**Solution: choosing the biaxial strain in the (111) plane that gives ScS (rock salt) its wanted volume per atom**

The task is to find the biaxial strain in the (111) plane at which ScS (rock salt) has a volume per atom of 18.30 Å³, within 0.04 Å³. The runs use PBE in VASP 6.6.1. At settings other than 0, +1.5, +3 and +4.5 %, no runs are possible.

Starting at 0 %, the result is 17.80 Å³.

So far the result is too low, and stretching a crystal usually gives it more volume. This points to +3 % as the next setting. It gives 18.31 Å³. That result is close enough to the target of 18.30 Å³, and the search stops after two runs.